The aim is to find, among 11 crystals that contain gallium, one with a band gap of 0.293 eV to within 0.060 eV. Each candidate is calculated in turn with rVV10 in Quantum ESPRESSO. Earlier calculations already provide the mean nearest-neighbour distance for every candidate, listed here.

<table>
<tr><th>candidate</th><th>structure</th><th>mean nearest-neighbour distance (Å)</th></tr>
<tr><td>GaAsP2Se6</td><td>R3</td><td>2.39</td></tr>
<tr><td>GaRu</td><td>CsCl type</td><td>2.64</td></tr>
<tr><td>GaTlSeS</td><td>P-6m2</td><td>2.59</td></tr>
<tr><td>GaB2PN2</td><td>Cm</td><td>1.61</td></tr>
<tr><td>Ga2Ge2Te5</td><td>P-3m1</td><td>2.88</td></tr>
<tr><td>GaN</td><td>P-6m2</td><td>1.87</td></tr>
<tr><td>GaP</td><td>R-3m</td><td>2.32</td></tr>
<tr><td>AlGa2As3</td><td>P3m1</td><td>2.50</td></tr>
<tr><td>AlGa2N3</td><td>Fmm2</td><td>1.84</td></tr>
<tr><td>AlGa2N3</td><td>P3m1</td><td>1.94</td></tr>
<tr><td>GaSb</td><td>wurtzite</td><td>2.69</td></tr>
</table>

In earlier results for crystals that contain gallium, the mean nearest-neighbour distance and the band gap mostly moved in opposite directions, with a larger mean nearest-neighbour distance matching a smaller band gap. This informs which candidate comes next. The first result, for GaB2PN2, is 1.455 eV. This is too high, so the next candidate has a larger mean nearest-neighbour distance: GaP, with 2.32 Å. It gives 0.759 eV. A straight line through the last two results puts the target at a mean nearest-neighbour distance of about 2.80 Å. Of the remaining candidates, Ga2Ge2Te5 comes nearest (2.88 Å), and it gives 0.000 eV. The straight line through the last two results reaches the target at a mean nearest-neighbour distance of about 2.66 Å. Next is GaRu, whose mean nearest-neighbour distance of 2.64 Å is nearest, and the result is 0.000 eV. To raise the value, the next candidate has a smaller mean nearest-neighbour distance. This is AlGa2As3 at 2.50 Å, giving 0.265 eV. This crystal falls within the tolerance and is therefore the match. The search took five runs.